The biaxial strain in the (001) plane at which the volume per atom of ScHf2Nb (Pmm2) reaches 21.076 Å³, within 0.030 Å³, is sought here by calculations with MACE-MPA-0 in MACE. The settings considered here are restricted to -1.5, -0.75, 0, +0.75 and +1.5 %.

The first run, at +1.5 %, yields 21.653 Å³. It is known that stretching a crystal usually gives it more volume. With the current value too high, the calculation was therefore repeated at +0.75 %, which yielded 21.502 Å³. A linear estimate from the last two runs places the target near -1.37 %. The closest setting available is -1.5 %, and it yields 21.080 Å³. The result is therefore sufficiently close to the target of 21.076 Å³, and no further runs were needed.